I wanted to find, among 11 crystals that contain aluminium, one with a shear modulus of 21 GPa give or take 2 GPa. Each candidate was calculated in turn with PBE in the unnamed code. For each candidate, the formation energy is known from earlier calculations and is shown below.

| candidate | structure | formation energy (eV/atom) |
|---|---|---|
| ScAlBi2O6 | R3 | −2.055 |
| Al3SbAs2 | Pm | −0.357 |
| Al2Ga2SbAs3 | R3m | −0.345 |
| AlIn3Sb4 | Cm | −0.126 |
| AlRh | P3m1 | −0.385 |
| ScAlGa2N4 | Cm | −0.715 |
| LuAlGa2O6 | R3 | −2.465 |
| Al2Ga3BP6 | Cm | −0.413 |
| Al2Pt | I4/mmm | −0.718 |
| AlGa2As2P | Pm | −0.422 |
| AlInBiAs | R3m | −0.117 |

Among crystals that contain aluminium, a higher formation energy has mostly gone with a lower shear modulus in earlier results. I relied on that when picking candidates. For ScAlGa2N4, my first candidate, the shear modulus is 128 GPa. Since the value is too high, the next choice is AlInBiAs, whose formation energy is higher at −0.117 eV/atom. The result is 23 GPa. So this crystal is the answer, after two runs.